The question here is at which biaxial strain in the (10-10) plane the volume per atom of AlN (wurtzite) reaches 10.385 Å³, within 0.030 Å³, and we answer it with PBEsol calculations in VASP 6.6.1. Because runs can only be done at -3.6, -2.4, -1.2 and 0 %, the question has to be settled at one of these settings.

A first run at 0 % comes out at 10.460 Å³. Our current value is too high. Physics points the way here: stretching a crystal usually gives it more volume. Following that, we moved to -1.2 % and obtained 10.292 Å³. The search ends without a setting that meets the tolerance. The target of 10.385 Å³ lies between the results for the neighbouring settings -1.2 % and 0 %, but neither comes close enough. The nearer of the two is 0 %, with 10.460 Å³, and a straight line between the two results reaches the target at about -0.5 %.